Finding the pressure that gives RbBr (rock salt) a chosen mean nearest-neighbour distance

We want the pressure at which RbBr (rock salt) has a mean nearest-neighbour distance of 3.304 Å. A deviation of up to 0.010 Å is acceptable. The calculations use PBEsol in CP2K 2026.2. Only the settings 0, 1.5, 3 and 4.5 GPa are open to us.

At 0 GPa, the first run yields 3.446 Å.

So far the value is too high. We know that pressure usually brings the atoms closer together. The search therefore moves to 1.5 GPa. The result is 3.347 Å.

The last step helped but fell short. Going on to 3 GPa gives 3.278 Å.

The search ends without a match. Settings 1.5 GPa and 3 GPa sit next to each other. Their results enclose 3.304 Å. Neither is close enough. The best run is 3 GPa, giving 3.278 Å. A linear estimate places the target at about 2.4 GPa.